Finding the biaxial strain in the (110) plane that gives MnFeCo6 (P4/mmm) a prescribed density

Calculations with SevenNet-0 in SevenNet 0.13.0 are used to determine the biaxial strain in the (110) plane at which the density of MnFeCo6 (P4/mmm) equals 8.723 g/cm³, within 0.020 g/cm³. Calculations can be carried out at the following settings only: -1.6, -0.8, 0, +0.8 and +1.6 %.

A first run is made at -1.6 %, and a value of 8.998 g/cm³ is obtained.

The next setting is fixed by the observation that stretching a crystal usually lowers its density. As the present value is too high, the run is made at 0 %. It gives 8.817 g/cm³.

From a linear estimate based on the last two results, the target should be reached near +0.83 %. The run is therefore made at +0.8 %, the closest setting available, and 8.728 g/cm³ is obtained.

This value is accepted, as it lies within the tolerance of the target.

The runs are collected in the following table, in the order in which they were made.

| strain (%) | density (g/cm³) |
|---|---|
| -1.6 | 8.998 |
| 0 | 8.817 |
| 0.8 | 8.728 |